This search finds the biaxial strain in the (001) plane that gives Hf3SnO8 (Amm2) a band gap of 2.598 eV, within 0.040 eV. Each run is an LDA calculation in VASP. The accessible settings are limited to 0, +1.2, +2.4 and +3.6 %.

The first run, at 0 %, gives 3.058 eV. An extreme setting was tried first and returned a value above the target. The search continues on the one side left, with +1.2 %, which gives 2.875 eV.

Still short of the target after a step in the right direction. Going on to +2.4 % gives 2.588 eV. The value falls within the tolerance, and no further runs are needed. Between the runs, interpolation gives about +2.36 % for a value of exactly 2.598 eV.